At which thickness of a film with (010) faces does the minimum direct gap of LiYO2 (P2_1/c) come to 3.047 eV, within 0.005 eV? We answer this with calculations using PBEsol in VASP 6.6.1. Runs are possible only at 6.1, 9.1, 12.2 and 15.2 Å, and the search therefore stays within this set.

We begin with a run at 6.1 Å. It gives 2.884 eV.

The value from the first run is too low. That run used an extreme setting, so the search moves to the one side left open and tries 12.2 Å. The result is 3.044 eV. That meets the tolerance, so no further run is needed.